### Crystals that contain yttrium screened for a target density of states near the Fermi level

We look for a crystal with a density of states near the Fermi level of 0.997 states/eV per atom, within 0.020 states/eV per atom, among 9 crystals that contain yttrium. Candidates are calculated one at a time with PBEsol, using SIESTA 5.4.2. The calculations were performed on crystal structures previously relaxed with r2SCAN.

Each candidate's mean atomic mass is already available and is shown in the table below.

```
candidate	structure	mean atomic mass (u)
YAg	CsCl type	98.4
Y4CdAgHg2	R-3m	122.1
Y4InAgHg2	R-3m	122.4
LuYZrTa	Pmm2	134.0
YB6	Pm-3m	22.0
YNi2	cubic Laves	68.8
La2YO2	I4/mmm	79.7
Y4GaAgHg2	R-3m	116.8
YScSb	P4/nmm	85.2
```

Earlier results for crystals that contain yttrium show that those with a higher mean atomic mass mostly have a higher density of states near the Fermi level. This guides the choice of candidates. The first candidate is LuYZrTa, and its density of states near the Fermi level comes out at 1.065 states/eV per atom. That is too high. A candidate with a lower mean atomic mass is needed, so Y4InAgHg2 (122.4 u) comes next and gives 0.997 states/eV per atom. That value is close enough to 0.997 states/eV per atom, so this crystal is the one sought, found after two runs.